Adjusting share of Zn replaced by Mg to set the electronic permittivity of ZnSe (zinc blende)

The question was at which share of Zn replaced by Mg the electronic permittivity of ZnSe (zinc blende) reached 5.8, within 0.1. It was answered with PBE calculations in VASP. Runs were available for 25, 50, 75 and 100 %, and only for these.

The first run, at 75 %, gave 5.2.

Since the result was too low and a single run gave no direction, a second run followed at 50 %. The result was 5.8.

The target was reached at 50 %, with 5.8. The search took two runs.